### Adjusting biaxial strain in the (010) plane to reach a set strain normal to the plane for WMo2Si6 (C222)

For WMo2Si6 (C222), the biaxial strain in the (010) plane giving a strain normal to the plane of 0.50 % within 0.05 % is sought by calculation (PBEsol, VASP 6.6.1). The calculations can be done at -1, -0.5, +0.5 and +1 % and at no other settings.

Starting at -0.5 %, the result is 0.25 %. With the value too low, -1 % is taken next, since a crystal that is stretched in a plane usually gets thinner across it. Obtained: 0.52 %. The target was 0.50 %, and this result is within tolerance. Done.